# Finding the share of Hf replaced by Zr that gives HfO2 (P4_2/nmc) a chosen bulk modulus

At which share of Hf replaced by Zr does the bulk modulus of HfO2 (P4_2/nmc) reach 190.2 GPa, within 0.8 GPa? Calculations with r2SCAN in VASP answer this. The available settings are 0, 25, 50, 75 and 100 %, and no others can be run.

The search starts at 0 %. The result is 206.5 GPa. The result of the first run, taken at an end of the available settings, is too high. This leaves the settings on one side only. With 50 %, the calculation gives 197.1 GPa.

By a linear estimate from the last two runs, the target lies at about 87 %. The next run uses the nearest setting, 75 %, and gives 193.6 GPa. A straight line through the last two points crosses the target at about 99 %. Of the available settings, 100 % is nearest. It gives 190.7 GPa. With 190.7 GPa at 100 %, the target of 190.2 GPa is met. In total, four runs were made.